Selecting among crystals that contain bismuth by minimum direct gap

This section records a search among 16 crystals that contain bismuth for one with a minimum direct gap of 2.00 eV, with a tolerance of 0.10 eV. Candidates are calculated one after another with r2SCAN+rVV10 using the unnamed code.

Previous calculations give the formation energy for each of the candidates. These values are set out in the table that follows.

| candidate | structure | formation energy (eV/atom) |
|---|---|---|
| NbSn2BiO6 | Pmm2 | -1.744 |
| TaSn2BiO6 | Amm2 | -1.835 |
| Al2Bi2Te3S3 | Pm | -0.512 |
| Cu2Bi2SeSO2 | P4mm | -0.802 |
| Bi4Te3S3 | R3m | -0.387 |
| BiSb5Te6Se3 | Cm | -0.221 |
| LaBiS2O | P4/nmm | -2.027 |
| Bi3SbTe6 | Pm | -0.233 |
| KHf2BiO6 | I-42m | -2.895 |
| SnBiSbTe4 | C2/m | -0.226 |
| Ba2TaBiO6 | R-3 | -2.837 |
| Ca2NbBiO6 | Pmm2 | -2.549 |
| InGeBi3Se7 | P3m1 | -0.435 |
| Ga2Bi2Te3S3 | Pm | -0.343 |
| NbPb2BiO6 | Pmm2 | -1.813 |
| Ba2TaBiO6 | Fm-3m | -2.821 |

Among crystals that contain bismuth, a higher formation energy has mostly gone with a smaller minimum direct gap in earlier results, and the choice of candidates is guided by this.

Beginning with InGeBi3Se7, the result is 0.79 eV. The result is below the target, which points to a crystal with a lower formation energy. NbSn2BiO6, whose formation energy is -1.744 eV/atom, gives 2.05 eV. The search therefore ends here, after two runs, with this crystal as the answer.